### Picking out one of the crystals of space group Pc by its formation energy

This search asks which of 9 crystals of space group Pc reaches a formation energy of −0.43 eV/atom, within 0.07 eV/atom. We use PBEsol in VASP and calculate one candidate at a time. The following table gives, for each candidate, the volume per atom found in earlier calculations.

```
candidate    volume per atom (Å³)
Ag4TeSe                     20.66
BeAg2SiO4                   11.08
As4SeS                      21.04
ZrSnO4                      11.78
Li2GeSnN2O2                 11.97
Hg2BiSbAs2                  26.91
CaLi2ZrS4                   19.01
AlGaAg2Te4                  29.87
SnSeS                       29.16
```

A useful guide here comes from earlier results for crystals of space group Pc. In these, a larger volume per atom is mostly found together with a higher formation energy, and we chose candidates accordingly.

1. First we calculate As4SeS, which gives 0.07 eV/atom.
2. This is too high, so we next take a crystal with a smaller volume per atom: CaLi2ZrS4, whose volume per atom is 19.01 Å³. It gives −1.64 eV/atom.
3. A linear estimate from the last two results points to a volume per atom of roughly 20.45 Å³. Among the crystals not yet calculated, Ag4TeSe is nearest at 20.66 Å³, and we obtain −0.03 eV/atom.

At this point the search comes to an end. The rule and the results so far call for a volume per atom between 19.01 Å³ and 20.66 Å³, but every candidate still untried lies outside that range. The closest value obtained was −0.03 eV/atom, for Ag4TeSe.